Finding the pressure that gives AuSn (NiAs type) a chosen c-axis product of resistivity and mean free path

The aim is to find the pressure at which AuSn (NiAs type) has a c-axis product of resistivity and mean free path of 11.69 ×10⁻¹⁶ Ω m², to within 0.02 ×10⁻¹⁶ Ω m². Each trial setting is calculated with PBEsol using GPAW. Runs are available at 0, 2, 4 and 6 GPa and at no other settings.

At 0 GPa, the starting point, the calculation yields 11.96 ×10⁻¹⁶ Ω m². With the first run at a limit of the range and its value too high, the remaining choices all lie on one side. The run at 4 GPa yields 11.68 ×10⁻¹⁶ Ω m².

That is within the tolerance, and the search stops here, after two runs in total. By interpolation between the runs, exactly 11.69 ×10⁻¹⁶ Ω m² would fall at roughly 3.86 GPa.